# Which strain along [001] under uniaxial stress sets the volume per atom of KCo2SbAs (I4mm) to a given value

The aim is the strain along [001] under uniaxial stress at which KCo2SbAs (I4mm) has a volume per atom of 19.588 Å³ (tolerance 0.010 Å³). Runs were done with LDA in SIESTA. The setting can only take the values -2.25, -1.5, -0.75 and 0 %.

First run, at −0.75 %: 19.523 Å³.

The last value is too low, and stretching a crystal usually gives it more volume. The next setting is therefore 0 %, with a result of 19.591 Å³. That is close enough to 19.588 Å³ to be within the tolerance, so no further runs are needed.